**Finding the share of Ga replaced by Al at which GaP (zinc blende) reaches a target static permittivity**

At which share of Ga replaced by Al the static permittivity of GaP (zinc blende) comes to 11.09, within 0.10, is settled here by calculations with PBE in VASP 6.6.1. Only the settings 0, 25, 50, 75 and 100 % were available for the runs.

Starting at 100 %, the calculation gives 10.41. Because the opening run already used the outermost setting and came out too low, the search could move in one direction only. The next run used 75 %, with the result 11.04. This is within the tolerance, so the search ends here.